# Setting the minimum direct gap of GeC (P6_3mc) by adjustment of the strain along [0001] under uniaxial stress

For GeC (P6_3mc), the aim is a minimum direct gap of 2.82 eV, within 0.03 eV, and the quantity to be varied is the strain along [0001] under uniaxial stress. The calculations were carried out at the r2SCAN level in the unnamed plane-wave code. Calculations are, however, available only at -4.5, -3, -1.5 and 0 %, so the answer must be drawn from these settings alone.

A first calculation at 0 % produces 3.51 eV. At the extreme setting tried first, the value came out too high. This leaves only the settings on one side of it, and of these -1.5 % is the next to be tried, yielding 3.36 eV. The last step went in the right direction but not far enough, so the next run is at -3 %, further on. It gives 3.09 eV. Drawing a straight line through the two most recent results, one expects the target at roughly -4.5 %. At -4.5 %, the nearest available setting, the value is 2.81 eV. This agrees with the target of 2.82 eV to within the tolerance, and the search ends after four runs.

All the runs discussed in this section are collected below, in order of execution.

```
strain (%)  minimum direct gap (eV)
0                              3.51
-1.5                           3.36
-3                             3.09
-4.5                           2.81
```